**Candidates for a target defect formation energy among oxygen vacancies**

The search covers 13 oxygen vacancies. Target: a defect formation energy of 5.335 eV, tolerance 0.100 eV. Each candidate is calculated separately with r2SCAN in VASP. For each candidate, maximum shift of a host atom is already available from earlier calculations:

| candidate | crystal structure | defect | max. shift of a host atom (Å) |
|---|---|---|---|
| TiO2 | Pbcn | O vacancy, cell of 23 atoms | 0.234 |
| ZrHf3O8 | Pmm2 | O vacancy (site 3 of 6), cell of 23 atoms | 0.095 |
| ZnCd5O6 | P-3m1 | O vacancy (site 3 of 3), cell of 35 atoms | 0.147 |
| La2LuY3O9 | P3m1 | O vacancy (site 8 of 9), cell of 44 atoms | 0.074 |
| ZrTi2GeO8 | Cm | O vacancy (site 3 of 8), cell of 35 atoms | 0.183 |
| Mg3Zn5O8 | Pm | O vacancy (site 3 of 8), cell of 31 atoms | 0.296 |
| La2Sn2O7 | Fd-3m | O vacancy (next to 4 La), cell of 43 atoms | 0.023 |
| ZnCr2O4 | I4_1/amd | O vacancy, cell of 27 atoms | 0.318 |
| Ba2TiNbO6 | P4/mmm | O vacancy (next to 2 Ti), cell of 29 atoms | 0.131 |
| Si2GeSnO8 | Immm | O vacancy (next to 1 Ge, 1 Si and 1 Sn), cell of 35 atoms | 0.357 |
| GaInCu2O4 | P-3m1 | O vacancy (next to 1 Cu and 3 Ga), cell of 31 atoms | 0.440 |
| ScAl3O6 | Cm | O vacancy (next to 1 Al and 2 Sc), cell of 29 atoms | 0.173 |
| Sc2CO | R-3m | O vacancy, cell of 27 atoms | 0.061 |

Within oxygen vacancies, earlier results link a larger maximum shift of a host atom to a lower defect formation energy in most cases. The selection relies on this.

First run: the O vacancy in ScAl3O6, giving 6.897 eV. Since the value exceeds the target, the O vacancy in Si2GeSnO8 is chosen next for its larger maximum shift of a host atom of 0.357 Å. Result: 4.477 eV. A straight line through the last two results places the target at a maximum shift of a host atom of about 0.292 Å. Of the remaining candidates, the O vacancy in Mg3Zn5O8 is nearest, at 0.296 Å, and gives 5.900 eV. Joining the last two results by a straight line gives a maximum shift of a host atom of roughly 0.320 Å for the target. The closest candidate left is the O vacancy in ZnCr2O4, with 0.318 Å. It gives 5.281 eV. This crystal satisfies the requirement, so no further candidates are checked. Total: four runs.